This search covers 12 crystals of space group P31m. The target is a band gap of 3.8 eV, with a tolerance of 0.1 eV, and I calculate the candidates singly with LDA in CP2K 2026.2.

The table below gives the mean nearest-neighbour distance of each candidate, as known from earlier calculations.

| candidate | mean nearest-neighbour distance (Å) |
|---|---|
| Ge5SnC6 | 1.964 |
| AlGa5Sb6 | 2.621 |
| AlGa5P6 | 2.338 |
| Si2GeSn | 2.405 |
| In6As5N | 2.418 |
| Al6AsP2N3 | 2.014 |
| ScAl5N6 | 1.883 |
| AlGa5N6 | 1.911 |
| Al6As3PN2 | 2.105 |
| Al2InB3N6 | 1.653 |
| AlGa5As6 | 2.432 |
| Zn5CdTe6 | 2.621 |

To choose the next candidate, I relied on earlier results for crystals of space group P31m: in these, a larger mean nearest-neighbour distance mostly comes with a smaller band gap.

The first calculation, for AlGa5Sb6, gives 0.2 eV.

The value is below the target. I therefore chose ScAl5N6, with its smaller mean nearest-neighbour distance of 1.883 Å, and got 3.8 eV.

This crystal is the one that matches the target of 3.8 eV, so the search is complete.